Target: a density of 6.5 g/cm³ for KScPb2O6 (Amm2), within 0.1 g/cm³, reached by adjusting the pressure. Each run is a PET-OMat-S calculation in UPET. The available settings are limited to 0, 4, 8 and 12 GPa.

The first run is made at 8 GPa. Result: 6.7 g/cm³. The value so far is too high. Since pressure raises the density, 0 GPa was run next. It gave 6.2 g/cm³. A linear estimate from the last two runs puts the target near 4.8 GPa. The closest setting available is 4 GPa, which gives 6.5 g/cm³. This is close enough to the target. The search was completed in three runs.